A transverse speed of sound of 4.710 km/s, within 0.100 km/s, is sought among 10 crystals that contain zinc. For this purpose, the candidates are calculated individually with SevenNet 0.13.0 at the SevenNet-0+D3(BJ) level. The table below summarizes the mean atomic mass of each candidate, which does not need to be calculated.

```
candidate,structure,mean atomic mass (u)
MgZnGa4O8,F-43m,35.47
ZnCd2O3,Cmc2_1,56.37
MgZnAl4O8,F-43m,23.26
Mg4ZnCdO6,P-3m1,30.92
Mg2ZnCd2HgO6,Cm,52.95
ZnCd2HgTe4,Cm,125.15
Zn2CdHgTe2Se2,Cmm2,107.11
Zn2SiSnO6,R3,37.35
Zn2GeSnO6,R3,41.81
MgZnIn4O8,F-43m,48.35
```

Earlier results for crystals that contain zinc show that those with a higher mean atomic mass mostly have a lower transverse speed of sound. This was used to guide the choice of candidates.

1. Starting with ZnCd2HgTe4, a value of 1.179 km/s is obtained.
2. As the value falls short of the target, a candidate with a lower mean atomic mass is chosen, namely MgZnAl4O8 (23.26 u), which yields 4.721 km/s.

As this value lies within the tolerance of the target, the search among the crystals was concluded with this candidate.